Among 14 crystals that contain zirconium, we look for one whose maximum zone-centre phonon frequency without LO shift is 655 cm⁻¹, allowing 20 cm⁻¹. Each candidate's maximum zone-centre phonon frequency without LO shift is calculated in turn using MACE-MPA-0 in MACE. The mean atomic mass is already known for every candidate and is listed below:

```
candidate      structure  mean atomic mass (u)
Zr2HfNbO8           P2/m                    48
Ba2Sc4ZrTiO12         Pm                    39
ZrTiGe            I4/mmm                    71
Zr4Al2CO           P-3m1                    56
ZrSiO4              C2/m                    31
ZrHfN2O               Cm                    63
ZrHfN             Pmn2_1                    95
ZrHfNbN3            I4mm                    67
ZrHfTaO6            P3m1                    61
ZrMoSi             P-62m                    72
ZrHfGe2O8          I-4m2                    45
CaZrB4C4            P4/m                    22
Li2ZrWO6            P4/m                    38
ZrHfNb2O8             Cm                    49
```

Earlier results for crystals that contain zirconium show that those with a higher mean atomic mass mostly have a lower maximum zone-centre phonon frequency without LO shift, and we use this to guide the choice of the next candidate. Beginning with Li2ZrWO6, we find a maximum zone-centre phonon frequency without LO shift of 849 cm⁻¹. The value is too high. A higher mean atomic mass should help, so we take Zr2HfNbO8, whose mean atomic mass is 48 u, and obtain 638 cm⁻¹. This crystal satisfies the target of 655 cm⁻¹, which ends the search.